Goal: one of 12 crystals of space group P3m1 that contain nitrogen with an effective hole mass of 0.837 mₑ, within 0.050 mₑ. Candidates are calculated singly with PBE in FLEUR. I took the structures from an earlier relaxation with PBEsol. From earlier calculations I already have the band gap for every candidate:

| candidate | band gap (eV) |
|---|---|
| Sc2AlGaN4 | 2.78 |
| Ga2InN3 | 0.51 |
| ScAl2N3 | 2.95 |
| Y3Sc2GaN6 | 0.32 |
| ScAlB2N4 | 1.97 |
| ScAl3N4 | 3.06 |
| ScInBN3 | 1.19 |
| ScGaInN3 | 1.63 |
| ZnSiN2 | 0.78 |
| YScGaN3 | 0.80 |
| YGa2N3 | 1.37 |
| LuAl3N4 | 2.81 |

The choice follows what earlier results show for crystals of space group P3m1 that contain nitrogen, namely that the effective hole mass tends to rise with the band gap. I start with Ga2InN3, which gives 0.234 mₑ. Too low, so I move to a larger band gap and pick ScInBN3 (1.19 eV). The result is 0.643 mₑ. Drawing a straight line through the last two points, I expect the target near a band gap of 1.51 eV. I take ScGaInN3, at 1.63 eV the nearest one left, and get 0.680 mₑ. Below the target. A crystal with a larger band gap comes next, ScAlB2N4 with 1.97 eV, giving 0.811 mₑ. This crystal meets the target, and I end the search.